**Matching a target band gap within crystals of space group I-4m2 that contain phosphorus**

The task is to find, among 10 crystals of space group I-4m2 that contain phosphorus, one with a band gap of 0.964 eV ± 0.050 eV. The candidates are calculated one after another with LDA in CP2K 2026.2. Earlier calculations give the following values of volume per atom for the candidates.

| candidate | volume per atom (Å³) |
|---|---|
| GaIn2Sb2P | 28.675 |
| GaIn2AsP2 | 23.916 |
| In3SbP2 | 27.642 |
| Ga2InAs2P | 23.024 |
| In5As4P | 27.076 |
| Al2GaAs2P | 21.482 |
| Ga2InSb2P | 26.714 |
| Al3SbP2 | 22.528 |
| Ga2InBi2P | 28.375 |
| AlIn2P3 | 23.124 |

For crystals of space group I-4m2 that contain phosphorus, earlier results suggest that a larger volume per atom usually comes with a smaller band gap, so the choice follows that trend.

We start with Ga2InSb2P, which gives 0.000 eV. Since the value falls short of the target, we turn to a crystal with a smaller volume per atom, Al2GaAs2P (21.482 Å³). Its result is 1.361 eV. From a linear estimate, the target corresponds to a volume per atom of roughly 23.008 Å³. We therefore calculate Ga2InAs2P, whose volume per atom of 23.024 Å³ is nearest to this, and obtain 0.324 eV. Joining the last two results by a straight line gives a volume per atom of about 22.072 Å³ for the target. Among those left, Al3SbP2 is closest, at 22.528 Å³, and it gives 0.955 eV. Since this value is within the tolerance of the target, the crystal is the one sought, found after four runs.